The question was at which biaxial strain in the (100) plane the volume per atom of WMo5 (C2/m) would be 15.9 Å³, with a tolerance of 0.1 Å³. It was answered by runs with PBEsol in CP2K 2026.2. At no setting other than 0, +1, +2 and +3 % was a run possible.

The first run, at 0 %, gave 15.6 Å³.

It was known that stretching a crystal usually gives it more volume. As the value was too low, +1 % was chosen next, and it gave 15.7 Å³.

A straight line through the last two runs reached the target at about +3.0 %. The nearest available setting, +3 %, gave 16.1 Å³.

The straight line through the two most recent results crossed the target near +2.0 %. At +2 %, the nearest available setting, the result was 15.9 Å³.

The target of 15.9 Å³ was thereby met within the tolerance, and the search ended after four runs.